# The biaxial strain in the (110) plane at which ZrNbN2 (P4/mmm) reaches a target mean nearest-neighbour distance

We search for the biaxial strain in the (110) plane that sets the mean nearest-neighbour distance of ZrNbN2 (P4/mmm) to 2.191 Å within 0.005 Å. Each run uses PBE in SIESTA 5.4.2. Calculations are available only at -3.6, -2.4, -1.2 and 0 %.

Our first run uses 0 % and returns 2.256 Å. The current result is too high. It is known that stretching a crystal usually moves its atoms apart. This points to -2.4 %, which yields 2.202 Å. We are moving in the right direction. The step was too small, so we try -3.6 %. The result is 2.175 Å. The search ends without a setting inside the tolerance. The target, 2.191 Å, falls between the results of the neighbours -3.6 % and -2.4 %. Of these, -2.4 % is closer, at 2.202 Å. A linear estimate places the target at about -2.9 %.